## Searching crystals that contain ruthenium for a wanted mean nearest-neighbour distance

The question is which of 14 crystals that contain ruthenium has a mean nearest-neighbour distance of 2.57 Å, to within 0.02 Å. To answer it, we calculate the mean nearest-neighbour distance candidate by candidate, using r2SCAN+rVV10 in the unnamed plane-wave code. Before we start, the table shows the known mean atomic mass of every candidate.

| candidate | mean atomic mass (u) |
|---|---|
| AlRu2Mo (Heusler) | 81.3 |
| IrRu3 (P6_3/mmc) | 123.9 |
| Ru4W (I4/m) | 117.6 |
| Ru3Mo (P6_3/mmc) | 99.8 |
| RuMo3CN3 (P3m1) | 55.4 |
| Ta2CrRuN2 (P4mm) | 90.5 |
| NiRuGe2 (P2_1) | 76.3 |
| FeRu5Sn6 (C2/m) | 106.1 |
| Al3NiRu2 (Pmmm) | 57.0 |
| Al2NiRu (Heusler) | 53.4 |
| Al3NiCuRu (Cmcm) | 50.7 |
| Al2RhRu (Heusler) | 64.5 |
| Al4Ni3Ru (P4/mmm) | 48.1 |
| MnRu (CsCl type) | 78.0 |

Earlier results for crystals that contain ruthenium show that those with a higher mean atomic mass mostly have a larger mean nearest-neighbour distance. We use this to guide our choice.

We begin with AlRu2Mo, and the result is 2.63 Å. To bring the value down, we go to a crystal with a lower mean atomic mass: NiRuGe2, at 76.3 u. This gives 2.41 Å. If we draw a straight line through the last two results, the target falls at a mean atomic mass of about 79.9 u. The closest remaining candidate is MnRu (78.0 u), which gives 2.58 Å. This crystal matches the target of 2.57 Å, so we are done after three runs.